To find the biaxial strain in the (0001) plane for which the mean nearest-neighbour distance of Pb5Te2Se3 (R-3m) is 3.152 Å (within 0.001 Å), I ran a series of PET-OMat-S calculations in UPET 0.3.1. Only -2.4, -1.6, -0.8 and 0 % can be used as settings.

I started at -2.4 %, which gives 3.145 Å.

At this point the result was too low. It is known that stretching a crystal usually moves its atoms apart, so the next run used -1.6 % and gave 3.152 Å.

This is within the tolerance of the target, so I stopped the search here.